Dependence of the electron affinity of Ge2TeSe (single layer) on biaxial strain in its plane

We sought the biaxial strain in its plane at which the electron affinity of Ge2TeSe (single layer) reaches 3.578 eV within 0.001 eV, using r2SCAN calculations in GPAW. Structural relaxation had been carried out beforehand using r2SCAN+rVV10. Calculations are available only at the following settings: 0, +0.5, +1 and +2 %.

At 0 %, the calculation gives 3.575 eV. The first run used the extreme setting and returned a value that was too low. This left settings on a single side of it, of which +0.5 % was tried next. The result was 3.578 eV. This agrees with the target of 3.578 eV within the tolerance, and the search ends after two runs.